### Locating the biaxial strain in the (0001) plane that sets the density of Ge5C7 (P3m1)

We sought the biaxial strain in the (0001) plane at which the density of Ge5C7 (P3m1) reaches 5.23 g/cm³, within 0.02 g/cm³, using rVV10 calculations in the unnamed code. The accessible settings are restricted to -3, -2, -1 and 0 %.

The starting point was −3 %, which gave 5.50 g/cm³. So far the result is too high. It is known that stretching a crystal usually lowers its density. The search therefore moves to −2 %. There the value is 5.39 g/cm³. The last two runs define a straight line that meets the target at roughly −0.5 %. The nearest setting we could use was −1 %, and it gave 5.29 g/cm³. From the last two runs, a linear estimate puts the target at about −0.4 %. The run at the nearest setting, 0 %, yielded 5.19 g/cm³. No available setting meets the tolerance. The results for −1 % and 0 %, two adjacent settings, lie on either side of 5.23 g/cm³. The better of these is 0 %, giving 5.19 g/cm³. Interpolating linearly between them, the target would be reached at about −0.4 %.

All runs are collected in the following table in chronological order.

| strain (%) | density (g/cm³) |
|---|---|
| −3 | 5.50 |
| −2 | 5.39 |
| −1 | 5.29 |
| 0 | 5.19 |